Which of 8 crystals of space group P3m1 has a mean nearest-neighbour distance of 2.16 Å, within 0.02 Å? To answer this, the mean nearest-neighbour distance was calculated for one candidate at a time with MACE-MPA-0 in MACE.

The table that follows gives the mean atomic mass of each candidate, known in advance.

<table>
<tr><th>candidate</th><th>mean atomic mass (u)</th></tr>
<tr><td>ZrWN</td><td>96.4</td></tr>
<tr><td>TaCrCo</td><td>97.3</td></tr>
<tr><td>AlB2AsP2</td><td>30.9</td></tr>
<tr><td>CuAgIrRu</td><td>116.2</td></tr>
<tr><td>In3CoCu</td><td>93.4</td></tr>
<tr><td>ZrHfAlN3</td><td>56.5</td></tr>
<tr><td>Mn3Co5</td><td>57.4</td></tr>
<tr><td>Co3Rh2Ru</td><td>80.6</td></tr>
</table>

The choice of candidates was guided by earlier results for crystals of space group P3m1, in which those with a higher mean atomic mass mostly show a larger mean nearest-neighbour distance.

The search opens with AlB2AsP2, whose mean nearest-neighbour distance comes out at 2.03 Å. Below target. Next is ZrHfAlN3, chosen for its higher mean atomic mass (56.5 u), with the result 2.16 Å. Because this result lies within the tolerance, this crystal is the one sought, identified after two runs.